At which thickness of a film with (110) faces does the surface energy of GaAs (zinc blende) reach 0.710 J/m², within 0.002 J/m²? WC calculations in SIESTA are used to find out. No settings other than 4, 8, 12.1 and 16.1 Å can be run.

The search begins at 16.1 Å, with a result of 0.714 J/m². Too high a value from the first run, made at the outermost setting, leaves one side to search. Running 12.1 Å next yields 0.710 J/m². With the result this close to 0.710 J/m², within the tolerance, no further runs are needed. The search took two runs.